**Searching crystals that contain silicon for a given band gap**

Which of 11 crystals that contain silicon has a band gap of 3.435 eV, within 0.100 eV? The band gap was calculated for one candidate at a time with PBE in VASP 6.6.1. All calculations start from structures relaxed with r2SCAN. The known mean atomic masses of the candidates are as follows.

| candidate | mean atomic mass (u) |
|---|---|
| SnSiO4 (P2_1) | 35 |
| LaTaSiGeO8 (I-4m2) | 46 |
| Si2N (rutile) | 23 |
| Si7Pb (R3m) | 50 |
| Si3N4 (Fd-3m) | 20 |
| HfSiGeSnO8 (I-4) | 44 |
| Si5Ge5Pb2 (P3m1) | 76 |
| SiO2 (rutile) | 20 |
| SiC (P3m1) | 20 |
| ZrWSi (P-62m) | 101 |
| Si3Ge2Sn (P3m1) | 58 |

For crystals that contain silicon, earlier results indicate that the band gap is mostly smaller where the mean atomic mass is higher. The choice of candidates follows this tendency.

The value obtained for Si7Pb, the starting candidate, is 0.000 eV. As the result falls short of the target, the search moves to a lower mean atomic mass. The next candidate, Si3N4 (20 u), yields 3.422 eV. This crystal meets the target within the tolerance and is the one sought.